The biaxial strain in the (001) plane at which the minimum direct gap of ZnSnP2 (I-42d) reaches 0.700 eV within 0.001 eV is sought. It is determined by LDA calculations with GPAW 26.7.0. Prior to these calculations, the structures had been relaxed with PBEsol. Runs are restricted to -1, 0, +1 and +2 %, and no other settings can be used.

The first run, at 0 %, gives 0.697 eV. Since the result is too low and one run does not show the direction, +2 % is tried next. The result is 0.493 eV.

Since the result moved away from the target, −1 % on the other side is taken next, with the result 0.700 eV. This result lies within the tolerance of the target value, so no further runs were made.

A complete list of the runs, in chronological order, is given below.

| strain (%) | minimum direct gap (eV) |
|---|---|
| 0 | 0.697 |
| 2 | 0.493 |
| −1 | 0.700 |